The task is to find, among 11 crystals of space group Imm2, a crystal whose maximum zone-centre phonon frequency without LO shift is 205 cm⁻¹ to within 30 cm⁻¹. I run PET-OMat-S calculations in UPET 0.3.1 for one candidate after another.

The table shows the volume per atom of the candidates, taken from earlier calculations.

```
candidate     volume per atom (Å³)
Al2In3Sb3As2                  31.1
GaIn2As2N                     22.4
ScSbTe2Se                     29.1
SiGe4Sn                       25.2
AlGa4Sb5                      30.1
NiPdIrSi6                     14.9
Al2In3Sb3P2                   29.7
GaIn4As2P3                    26.5
Sc3CoB2C2                     12.0
Al2In3Sb3N2                   24.2
CrOsW2O12                     13.9
```

Among crystals of space group Imm2, a larger volume per atom mostly goes with a lower maximum zone-centre phonon frequency without LO shift, as earlier results show. This tells me which candidate to try.

The first candidate is GaIn2As2N. Its maximum zone-centre phonon frequency without LO shift comes out as 471 cm⁻¹.

Too high, so the next candidate should have a larger volume per atom. I pick ScSbTe2Se, with 29.1 Å³, which gives 218 cm⁻¹.

After two runs, ScSbTe2Se gives 218 cm⁻¹ and so meets the target.